### Tuning the density of Ga8Se5S3 (P3m1) through the biaxial strain in the (0001) plane

To find the biaxial strain in the (0001) plane at which Ga8Se5S3 (P3m1) attains a density of 4.58 g/cm³, within 0.01 g/cm³, we performed a series of r2SCAN+D3(BJ) calculations with VASP 6.6.1. Since runs are possible only at -1, 0, +1 and +2 %, the answer is restricted to these values.

An initial calculation at 0 % yields 4.66 g/cm³.

It is known that stretching a crystal usually lowers its density. As the current result was too high, this pointed to +1 % as the next setting, and the run there gave 4.60 g/cm³.

The direction of the last step was correct, but its size was insufficient. A run further along, at +2 %, gives 4.54 g/cm³.

No available setting reached the target of 4.58 g/cm³ within the tolerance. Although it lies between the results for the adjacent settings +1 % and +2 %, both miss it, with +1 % coming closest at 4.60 g/cm³. A straight line between the two results would reach the target at about +1.3 %.